## A crystal of required formation energy, sought among crystals of three elements

Candidates are drawn from 13 crystals of three elements, and for each in turn the formation energy is calculated with PBE in VASP 6.6.1. The aim is a value of -2.30 eV/atom, within 0.10 eV/atom. The following table gives, for each candidate, the mean nearest-neighbour distance as found in earlier calculations.

| candidate | structure | mean nearest-neighbour distance (Å) |
|---|---|---|
| VMoS5 | I4mm | 2.2145 |
| Ni3Ag2Au | P-3m1 | 2.6374 |
| HfCrN | Cmmm | 2.0499 |
| Mg3P2O8 | P2_1/c | 1.6553 |
| TaAlO4 | P2/c | 1.9173 |
| SrSnO3 | P4/mbm | 2.1903 |
| GaIn2Sb3 | Cc | 2.7497 |
| CrFeB2 | I4_1md | 1.9734 |
| NbWO5 | Pmc2_1 | 1.8520 |
| MgHfB4 | Immm | 2.0262 |
| Fe3CoB4 | Pm | 1.9606 |
| Zr3Al3C5 | P6_3/mmc | 2.1504 |
| MnInF4 | P-43m | 2.0031 |

Earlier results for crystals of three elements show that those with a larger mean nearest-neighbour distance mostly have a higher formation energy. This guides the choice of candidate.

1. The first calculation, for Zr3Al3C5, yields -0.62 eV/atom.
2. With the result above the target, Mg3P2O8 follows, having a mean nearest-neighbour distance of 1.6553 Å, which is smaller. Its result is -2.66 eV/atom.
3. A straight line through the last two results puts the target at a mean nearest-neighbour distance of about 1.7427 Å. Of the candidates left, NbWO5 comes nearest (1.8520 Å), and it gives -2.30 eV/atom.

As the value meets the target of -2.30 eV/atom within the tolerance, the search ends with this crystal.